### Screening sheets that contain tungsten by energy above the bulk

Calculations in UPET with PET-OMAD-S+D3(BJ) give the energy above the bulk of one candidate at a time. The search covers 11 sheets that contain tungsten. The target is 0.62 J/m², within 0.01 J/m². The mean nearest-neighbour distance of every candidate is known from earlier calculations. Here they are.

```
candidate,form,mean nearest-neighbour distance (Å)
W2Se3S,single layer,2.45
WMo2S6,single layer,2.39
W5Se4S6,2 layers,2.42
WSeS,5 layers,2.43
WPBr,2 layers,2.48
W2MoS6,single layer,2.39
W2SeS3,single layer,2.41
Cu2WS4,2 layers,2.24
WTeS,single layer,2.51
W3SeS5,single layer,2.41
WMo2Se4S2,2 layers,2.45
```

The choice is guided by earlier results. In sheets that contain tungsten, a larger mean nearest-neighbour distance mostly comes with a higher energy above the bulk. Candidate one is W3SeS5. Its calculated energy above the bulk is 0.90 J/m². The value is above the target. Next is Cu2WS4, with a smaller mean nearest-neighbour distance of 2.24 Å. It gives 0.61 J/m². Close enough. This is the crystal with a result near 0.62 J/m², and no more candidates are needed.